In this exercise we look for the strain along [010] under uniaxial stress at which Al3As2P (Imm2) has a uniaxial stress of 2.242 GPa, within 0.200 GPa. The calculations are done with PBEsol in Quantum ESPRESSO. Runs are available only at -2, -1, +1 and +2 %, and no intermediate settings may be used.

The first run, at −2 %, gives −2.315 GPa.

At this stage the value is too low. It is known that more stretching needs more tensile stress, and so the setting +1 % should bring the value closer to the target. The run gives 1.086 GPa.

The straight line through the two latest runs meets the target at about +2.0 %. Taking the nearest available setting, +2 %, we find 2.125 GPa.

The result is within the tolerance of the target, so we stop here, having made three runs.

The following table brings the runs together in the order in which they were made, so the steps of the exercise can be followed at a glance.

```
strain (%)  uniaxial stress (GPa)
−2                         −2.315
1                           1.086
2                           2.125
```